The share of Al replaced by Ga at which the density of Al2O3 (R-3c) reaches 5.3 g/cm³, within 0.1 g/cm³, is determined from calculations with PBEsol in the unnamed plane-wave code. Runs can be carried out at 0, 25, 50, 75 and 100 % and at no other settings.

A first run at 25 % gives 4.6 g/cm³. A second run is required because the first value lies below the target and a single point does not indicate the direction. At 75 %, 5.9 g/cm³ is obtained. Assuming a linear dependence between the last two points, the target would be reached at about 52 %. At 50 %, the nearest setting available, 5.3 g/cm³ is obtained. The target value, 5.3 g/cm³, is thus reached within the tolerance, and the search was stopped.

A complete list of the runs, arranged in the sequence in which they were carried out, is given in the table below.

```
share replaced (%),density (g/cm³)
25,4.6
75,5.9
50,5.3
```